The task is to find, among 14 crystals that contain tantalum, a crystal with a longitudinal speed of sound of 6.319 km/s, within 0.100 km/s. We calculate the longitudinal speed of sound for one candidate after another, with PET-OMat-S in UPET.

Before starting, it helps to recall the volume per atom of the candidates, known from earlier calculations:

```json
[
  {"candidate": "TiTaCrN3", "structure": "P-3m1", "volume per atom (Å³)": 9.71},
  {"candidate": "TaNbMo2", "structure": "Cmmm", "volume per atom (Å³)": 16.92},
  {"candidate": "TaNbC2", "structure": "P-6", "volume per atom (Å³)": 12.33},
  {"candidate": "TiTaCu", "structure": "P4/nmm", "volume per atom (Å³)": 15.73},
  {"candidate": "Hf2TaSiC2", "structure": "P3m1", "volume per atom (Å³)": 14.01},
  {"candidate": "Ti2TaNiPd2Ge3", "structure": "Amm2", "volume per atom (Å³)": 15.31},
  {"candidate": "Ta2Mo8Si3Ge3", "structure": "C2", "volume per atom (Å³)": 15.19},
  {"candidate": "TaMoN2", "structure": "P6_3/mmc", "volume per atom (Å³)": 10.50},
  {"candidate": "TaNb4P5", "structure": "P-6m2", "volume per atom (Å³)": 16.15},
  {"candidate": "TiTaCo6", "structure": "P-6m2", "volume per atom (Å³)": 11.76},
  {"candidate": "Ta4Nb3C7", "structure": "R-3m", "volume per atom (Å³)": 11.32},
  {"candidate": "TaNb2W3", "structure": "C2/m", "volume per atom (Å³)": 17.13},
  {"candidate": "TaNb7C2N2", "structure": "Pm", "volume per atom (Å³)": 14.10},
  {"candidate": "Ta2Cu3", "structure": "I4/mmm", "volume per atom (Å³)": 14.41}
]
```

Earlier results for crystals that contain tantalum show that those with a larger volume per atom mostly have a lower longitudinal speed of sound. We use this to guide the choice of candidates. For TiTaCu, the first crystal we calculate, the longitudinal speed of sound is 4.428 km/s. That lies below the target, so we look for a smaller volume per atom. The choice is Ta4Nb3C7, whose volume per atom is 11.32 Å³, and the result is 6.809 km/s. From a linear estimate based on the last two runs, the target should lie at a volume per atom near 12.23 Å³. The closest candidate left is TaNbC2, with 12.33 Å³. Its result is 6.340 km/s. The result lies within the tolerance, which makes this the crystal sought. No further candidates need to be checked.